Dependence of the pressure of PtSe2 (CdI2 type) on uniaxial strain along z

This search addresses the uniaxial strain along z at which PtSe2 (CdI2 type) attains a pressure of 0.9 GPa (tolerance 0.1 GPa), using the unnamed plane-wave code at the PBE+D3(BJ) level. Calculations were restricted to -2.5, -2, -1.5, -1, -0.5, +0.5, +1, +1.5, +2, +2.5 and +3 %.

The search is started at -2.5 %, where 1.4 GPa is obtained.

The value obtained so far was too high. Since stretching a crystal lowers the pressure in it, the search was moved to -0.5 %, where 0.2 GPa was obtained.

The target is estimated at roughly -1.67 % by a straight line through the last two points. The calculation is performed at the nearest available setting, -1.5 %, giving 0.8 GPa.

The tolerance is therefore satisfied, and the search was completed after three runs.

The runs are summarized below in chronological order.

```
strain (%)	pressure (GPa)
-2.5	1.4
-0.5	0.2
-1.5	0.8
```